# Searching among crystals of space group P-43m for a prescribed effective electron mass

To identify which of 11 crystals of space group P-43m reaches an effective electron mass of 0.197 mₑ within 0.020 mₑ, the effective electron mass is calculated candidate by candidate with PBEsol as implemented in GPAW.

The following table lists the candidates together with their minimum direct gap, taken from earlier calculations.

```
candidate,minimum direct gap (eV)
Cd4TeSe3,0.42
Rb4HfSe4,2.53
Rb4ZrSe4,2.65
Si3C5,1.26
K4SnS4,1.96
Cd4Se3S,0.58
MgZn3Te4,1.35
Al3InP4,1.64
Cs4SnS4,2.32
Zn4Te3Se,1.03
Rb4SnS4,2.03
```

Earlier results indicate that, within crystals of space group P-43m, the effective electron mass mostly rises with the minimum direct gap: those with a larger minimum direct gap have a larger effective electron mass. The search was directed on this basis.

A value of 0.086 mₑ is found for the first candidate, Zn4Te3Se. This result is too low, so a crystal with a larger minimum direct gap is taken next: MgZn3Te4, with a minimum direct gap of 1.35 eV. It gives 0.104 mₑ. To raise the result, a crystal with a larger minimum direct gap is selected: Al3InP4 (1.64 eV). Its calculation yields 0.455 mₑ. No further crystal was identified. From the results obtained so far and the rule used to guide the search, the desired crystal is expected to have a minimum direct gap between 1.35 eV and 1.64 eV, yet none of the remaining candidates falls in this interval. The closest value was found for MgZn3Te4, at 0.104 mₑ.